## A target volume per atom for Li6ZnCd (R-3m): search over the biaxial strain in the (0001) plane

The biaxial strain in the (0001) plane is sought at which the volume per atom of Li6ZnCd (R-3m) reaches 15.786 Å³, within 0.040 Å³. This is answered by calculations with PBEsol in SIESTA 5.4.2. Only the settings -3.6, -2.4, -1.2 and 0 % are available for runs.

The search is started at 0 %. The result is 16.088 Å³. -1.2 % is chosen next. The reason is that the current value is too high and stretching a crystal usually gives it more volume. The run at -1.2 % gives 15.813 Å³. With this, the tolerance is met after two runs. No further runs are made.